## Lattice parameter c of ZrHfCo4Si4 (Cmmm) as a function of pressure: locating a target value

Using UPET with PET-OMat-S, a series of runs is made to locate the pressure at which the lattice parameter c of ZrHfCo4Si4 (Cmmm) matches 5.269 Å to within 0.004 Å. The set of permitted settings is limited to 0, 2.5, 5 and 10 GPa, and any run must use one of these.

Starting at 0 GPa yields 5.295 Å. The value so far is too high. Since pressure usually shortens the lattice parameters, the next setting lies on the side this indicates, and 2.5 GPa gives 5.271 Å. The result is within tolerance, which concludes the search.